Which uniaxial strain along z yields a pressure of 4.7 GPa (within 0.2 GPa) for BAs (zinc blende)? We answer with r2SCAN calculations in the unnamed plane-wave code. The set of possible settings consists of -3, -2.5, -2, -1.5, -1 and -0.5 % and nothing in between.

At -2 %, the first calculation yields 3.0 GPa.

The current result is too low. We use the fact that stretching a crystal lowers the pressure in it and choose -2.5 % as the next setting. This run gives 3.8 GPa.

Through the last two results, a straight line hits the target near -3.06 %. At -3 %, the nearest setting we can use, we get 4.6 GPa.

That is close enough to the target 4.7 GPa, and the search ends. It takes three runs in total.